This search seeks the pressure for which PbAs2S4 (Pnma) has a band gap of 0.54 eV, with a tolerance of 0.01 eV. Each run is a PBE calculation performed in VASP. Calculations are available only at the following settings: 0, 1.5, 3 and 6 GPa.

A first calculation is made at 0 GPa and returns 0.80 eV. The first run used the extreme setting, and the value it gave is too high. Only settings on one side of the range remain, so 3 GPa is tried next. It gives 0.64 eV. Drawing a straight line through the two most recent points, one expects the target at roughly 4.9 GPa. The run at 6 GPa, the nearest available setting, gives 0.54 eV. This value satisfies the tolerance, and the search therefore ends.